Calculations with PBE in GPAW 26.7.0 are carried out on 9 films that contain aluminium, one at a time, to find one with an ionisation energy of 8.0 eV, within 0.1 eV. For all candidates, the band gap has already been calculated. The values are collected below.

```
candidate          crystal structure    film  band gap (eV)
TaAlO4(110)                   I4_1md   9.2 Å            2.8
AlGa5N6(10-10)                  P31m  14.4 Å            2.0
AlGa2Sb2As(11-20)               P3m1   6.5 Å            0.2
Al2Ga3As5(100)                  Imm2   8.1 Å            1.2
AlGa2SbAs2(010)                   Cm   4.2 Å            1.5
AlCuTe2(110)                   I-42d  10.8 Å            1.0
Al2InP2N(11-20)                 P3m1   5.6 Å            0.7
AlGa3S6(010)                      Cm   3.7 Å            1.3
LiAlS2(11-20)                    R3m   7.6 Å            2.6
```

Earlier results for films that contain aluminium show that those with a larger band gap mostly have a higher ionisation energy. This relation is used to guide the choice of candidates.

The search begins with AlCuTe2(110). Its ionisation energy is calculated to be 5.0 eV. Being below the target, this result points to a crystal with a larger band gap. LiAlS2(11-20), whose band gap is 2.6 eV, gives 6.1 eV. The value lies below the target. The search therefore moves to TaAlO4(110), whose band gap of 2.8 eV is larger, and obtains 8.0 eV. With this result the search is complete after three runs. The crystal matches 8.0 eV within the tolerance.